**Searching among crystals that contain magnesium for a chosen band gap**

The task is to find, among 12 crystals that contain magnesium, one whose band gap equals 3.52 eV to within 0.20 eV. Candidates are calculated one after another with PBEsol, using GPAW. Earlier calculations provide the mean nearest-neighbour distance of each candidate, as listed below.

\begin{tabular}{lrr}
\hline
candidate & structure & mean nearest-neighbour distance (Å) \\
\hline
LuYMgOs & F-43m & 2.99 \\
Ba2MgGe2O7 & P-42\_1m & 1.94 \\
Mg4GeBr4 & P-43m & 2.74 \\
LiMgAs & half-Heusler & 2.67 \\
MgHgPBr & R3m & 2.50 \\
MgIn2Te4 & I-4 & 2.80 \\
MgTlCl3 & P6\_3/mmc & 2.66 \\
MgTiF6 & R-3 & 1.88 \\
Mg2ZnO3 & Pmmm & 2.11 \\
MgTl3 & P6\_3/mmc & 3.31 \\
MgZn3S4 & P-43m & 2.34 \\
CaMgTe4 & P2\_1/c & 2.85 \\
\hline
\end{tabular}

Earlier results for crystals that contain magnesium show that those with a larger mean nearest-neighbour distance mostly have a smaller band gap, and this guides the choice among the candidates.

The first calculation, for LiMgAs, yields 1.25 eV. The result falls short of the target, and the search turns to a smaller mean nearest-neighbour distance. The choice is Ba2MgGe2O7, at 1.94 Å, which yields 3.61 eV. This crystal fulfils the requirement, and no further candidates need to be examined.